Finding the pressure that gives LaFeBi2O6 (R3) a wanted density

We want the density of LaFeBi2O6 (R3) to come to 9.43 g/cm³, within 0.07 g/cm³, by changing the pressure. Calculations with PBEsol in VASP 6.6.1 show when it does. Keep in mind that runs can be done at 0, 5, 10, 15 and 20 GPa and nowhere in between.

Start with 0 GPa: the result is 8.01 g/cm³. So far the result is too low. We know that pressure raises the density, so we move to 5 GPa and get 8.45 g/cm³. A linear estimate from the last two runs points to about 16.1 GPa, so we run at 15 GPa, the closest setting, and get 9.13 g/cm³. From the last two runs, a linear estimate puts the target at about 19.4 GPa. At 20 GPa, the nearest available setting, the result is 9.39 g/cm³. That is close enough to the target of 9.43 g/cm³, and we are done after four runs.

All runs described so far are collected in the following table in the order of calculation.

| pressure (GPa) | density (g/cm³) |
|---|---|
| 0 | 8.01 |
| 5 | 8.45 |
| 15 | 9.13 |
| 20 | 9.39 |